An in-plane stress of 2.05 GPa, within 0.20 GPa, was sought for Na3NbO8 (I-42m) by varying the biaxial strain in the (001) plane. All runs were performed with PBE in GPAW 26.7.0. No settings other than -2, -1, +1 and +2 % can be used in the calculations.

A first run was made at -1 % and gave -1.28 GPa.

The result up to this point was too low. This, together with the fact that more stretching needs more tensile stress, led to +2 % being calculated next, and 2.11 GPa was obtained.

This lies within the tolerance, and the search was ended after two runs.

By interpolation between the runs, a value of exactly 2.05 GPa would be reached at about +1.95 %.